At what biaxial strain in the (0001) plane does the density of CdHgTeSe (R3m) come to 6.53 g/cm³, within 0.01 g/cm³? To answer this, we ran calculations with PET-MAD-S 1.6 in UPET at a sequence of settings. Our runs are restricted to 0, +1, +2 and +3 %, which means any answer must come from among these points.

The first run, at 0 %, gave 6.68 g/cm³.

The value obtained so far was too high, and since stretching a crystal usually lowers its density, the search moved to +1 %, which gave 6.61 g/cm³.

A straight line through the last two runs reaches the target at about +2.1 %. The nearest available setting is +2 %, and the run there gave 6.53 g/cm³.

That is close enough to the target of 6.53 g/cm³, and no further runs were needed.